We search 12 crystals of space group R3 for one with a Young's modulus of 182.81 GPa (to within 5.00 GPa), calculating candidates one by one with r2SCAN in the unnamed plane-wave code. Earlier calculations provide the following mean nearest-neighbour distances for the candidates.

| candidate | mean nearest-neighbour distance (Å) |
|---|---|
| MgZnSn2O6 | 2.0330 |
| Si13C | 2.1952 |
| Al3BiO6 | 1.9203 |
| YSc2InO6 | 2.1101 |
| Lu2AlGaO6 | 1.9631 |
| Mg2SiGeO6 | 1.8468 |
| ScGaIn2O6 | 2.0247 |
| GdGa3O6 | 1.9682 |
| Sc2AlGaO6 | 1.9344 |
| Si13Sn | 2.3669 |
| HfZn2SiO6 | 1.8594 |
| LiTaNbAgO6 | 1.9706 |

For crystals of space group R3, earlier results suggest that the Young's modulus is mostly lower where the mean nearest-neighbour distance is larger, and the search follows this trend. The first candidate is YSc2InO6, with a Young's modulus of 191.32 GPa. The value is above the target. The next candidate should have a larger mean nearest-neighbour distance. Si13C has 2.1952 Å, and it gives 186.11 GPa. With this result the crystal meets the target of 182.81 GPa, and we stop after two runs.